Adjusting pressure to reach a target lattice parameter b in CuBiI2Br2 (P2/m)

The aim is to find the pressure at which the lattice parameter b of CuBiI2Br2 (P2/m) reaches 3.943 Å, within 0.008 Å, using PBE+D3(BJ) calculations in GPAW. We can run the calculations at 0, 1.5, 3, 4.5 and 6 GPa, and at no other settings.

The search begins at 0 GPa, which gives 4.068 Å. At present the value is too high. Physics tells us that pressure usually shortens the lattice parameters, so 3 GPa comes next. Its result is 3.979 Å. A straight line through the last two runs reaches the target at about 4.2 GPa. The nearest available setting is 4.5 GPa, which gives 3.944 Å. With this result inside the tolerance, no further runs are needed.